Using GPAW 26.7.0 with PBEsol, we look for the pressure at which the density of CaTe (rock salt) comes to 4.57 g/cm³, to within 0.01 g/cm³. Runs are possible only at 0, 0.5, 1 and 1.5 GPa.

The search begins at 0 GPa, with a result of 4.46 g/cm³. The value so far is too low. Since pressure raises the density, the next run moves to 0.5 GPa, which gives 4.51 g/cm³. Following a straight line through the last two runs leads to about 1.10 GPa. At 1 GPa, nearest to that, the result is 4.57 g/cm³. This falls within the tolerance, so the search for 4.57 g/cm³ ends with three runs.